# Ta3NbO10 (Cm): setting the band gap through the choice of biaxial strain in the (001) plane

Which biaxial strain in the (001) plane brings the band gap of Ta3NbO10 (Cm) to 2.201 eV, within 0.020 eV? Calculations with vdW-DF-cx in SIESTA can answer this. The geometries used here come from an earlier relaxation with HSE06. Calculations can only be run at the following settings: -1.6, -0.8, 0, +0.8 and +1.6 %.

At 0 %, the calculation gives 1.858 eV.

This falls short of the target. To find out which direction raises it, a second run at +0.8 % was made, giving 1.796 eV.

Reversing the direction, the calculation at −0.8 % yielded 2.037 eV.

A straight line through the last two runs reaches the target at about −1.89 %. The nearest available setting is −1.6 %, which gave 2.213 eV.

The search ends here, with 2.213 eV at −1.6 %, after four runs.